The goal is a volume per atom of 14.67 Å³ for Ti (hcp), within 0.30 Å³. The setting varied is the share of Ti replaced by Ni. Calculations use PBEsol in VASP. The available settings are limited to 0, 25, 62.5, 75 and 100 %.

The search starts at 0 %. The result is 16.63 Å³. An extreme setting was used first. Its result is too high. This leaves the settings on one side only. The workflow selects 62.5 % from them and obtains 12.15 Å³.

The linear estimate through the two latest points is 27 %. Rounded to an available setting, this is 25 %. The calculation there gives 14.61 Å³. The target of 14.67 Å³ is reached within the tolerance. The search stops after three runs.

Each run of the workflow has one row in the table below. The rows keep the order of the runs.

| share replaced (%) | volume per atom (Å³) |
|---|---|
| 0 | 16.63 |
| 62.5 | 12.15 |
| 25 | 14.61 |